## Search among germanium-doped crystals for a given substitution energy

Target: a substitution energy of 3.33 eV, within 0.10 eV, among 12 germanium-doped crystals. Each candidate is calculated separately with SevenNet-0+D3(BJ) in SevenNet 0.13.0.

The candidates and their change in volume per atom, taken from earlier calculations:

| candidate | crystal structure | defect | change in volume (%) |
|---|---|---|---|
| GaSe | R3m | Ge-doped, cell of 28 atoms | -0.534 |
| In3As2P | Pmm2 | Ge-doped, cell of 24 atoms | 1.444 |
| Ga4As3P | R3m | Ge-doped, −0.5% biaxial strain in the (0001) plane, cell of 32 atoms | -0.100 |
| CrSiTe3 | R-3 | Ge-doped, cell of 30 atoms | -0.191 |
| CsAlO2 | Fd-3m | Ge-doped, cell of 32 atoms | 0.410 |
| Si3N4 | I-43d | Ge-doped, cell of 28 atoms | 1.451 |
| SiO2 | I4_1/amd | Ge-doped, cell of 30 atoms | 2.582 |
| Al2CdS4 | I-4 | Ge-doped, cell of 35 atoms | 0.116 |
| Al2Ga3As5 | R3m | Ge-doped, cell of 30 atoms | 0.123 |
| ScAl2InO6 | P-3m1 | Ge-doped, cell of 30 atoms | 1.582 |
| Li3PS4 | Fmm2 | Ge-doped, −0.75% biaxial strain in the (110) plane, cell of 32 atoms | 1.498 |
| InAlSb2 | R3m | Ge-doped, cell of 28 atoms | 0.451 |

The selection uses a trend seen in earlier results for germanium-doped crystals: a larger change in volume per atom mostly comes with a higher substitution energy.

1. Ge-doped GaSe is taken first. Result: 0.50 eV.
2. Below target, so the next choice is Ge-doped In3As2P, with a larger change in volume per atom of 1.444 %. It yields 0.67 eV.
3. This is too low, so a crystal with a larger change in volume per atom is next: Ge-doped SiO2, with a change in volume per atom of 2.582 %. It gives 3.36 eV.

With a deviation from 3.33 eV inside the tolerance, this crystal is the one sought.